The biaxial strain in the (010) plane at which the in-plane stress of Ge2Bi2Te5 (Cm) equals 0.7 GPa within 0.2 GPa is sought. Calculations are carried out with PET-OMAD-S in UPET. Only the settings -2, -1, +1 and +2 % are available for runs.

The initial setting is -1 %, for which the calculation gives -0.8 GPa. So far the result is too low. It is known that more stretching needs more tensile stress. The search is therefore moved to +2 %, and 1.3 GPa is obtained.

From a linear estimate based on the last two results, the target is expected near +1.1 %. The closest setting that can be used is +1 %, where 0.7 GPa is obtained. With this result inside the tolerance, the search is complete after three runs.